To find the biaxial strain in the (001) plane that brings the minimum direct gap of MgH2 (Pbcn) to 3.71 eV, within a tolerance of 0.01 eV, a sequence of PBE calculations was run with VASP 6.6.1. Because runs can be performed only at -2, -1, 0, +1 and +2 %, the discussion that follows is confined to these settings.

Starting at 0 %, one obtains 3.81 eV. Being too high, the value calls for a second run to find the direction, and at +1 % this yields 3.76 eV. The last two results, joined by a straight line, point to a setting of about +2.0 %. The nearest one, +2 %, gives 3.71 eV. Since this meets the target of 3.71 eV within the tolerance, the search ended here, having required three runs in all.